At what share of Ge replaced by Si does the volume per atom of GeSnO4 (Cmmm) reach 10.80 Å³, to within 0.04 Å³? We answer this with calculations using PBEsol in the unnamed code. It should be borne in mind that the computations are limited to 0, 25, 50, 75 and 100 %.

Starting at 25 %, the result is 10.56 Å³. The result falls short of the target, and one run gives no sense of direction, so the next trial is at 0 %. It returns 10.78 Å³. We are within the tolerance, so the search is complete.